The question here is at which share of Hg replaced by Cd the density of RbHg4As3 (P4/mmm) reaches 5.651 g/cm³, within 0.100 g/cm³, and we answer it with PBE calculations in SIESTA. The calculations can only be carried out at 0, 25, 75 and 100 %, so the answer has to come from among these settings.

Starting from 75 %, the result is 6.354 g/cm³. This is too high, and a single run does not tell us which way to go, so a second run is made at 0 %. It gives 8.604 g/cm³. Fitting a straight line through the two most recent results gives about 98 %, and the nearest setting, 100 %, yields 5.666 g/cm³. This lies within the tolerance of the target, so the search ends here, after three runs.